## Finding the pressure at which Al2Ga3BN6 (Cm) reaches a chosen lattice parameter b

For Al2Ga3BN6 (Cm), the question is what pressure gives a lattice parameter b of 3.045 Å, within 0.002 Å. Runs at different settings were calculated in VASP with PBEsol. Calculations can only be carried out at the following settings: 0, 2, 4 and 6 GPa.

The value at 0 GPa, the first setting tried, is 3.055 Å. Because pressure usually shortens the lattice parameters, and the value at this point is too high, it makes sense to move to 4 GPa. This run gave 3.033 Å. Drawing a straight line through the last two results puts the target at about 1.8 GPa. The closest available setting is 2 GPa, and there the value is 3.044 Å. This meets the target of 3.045 Å within the tolerance, and the search ends.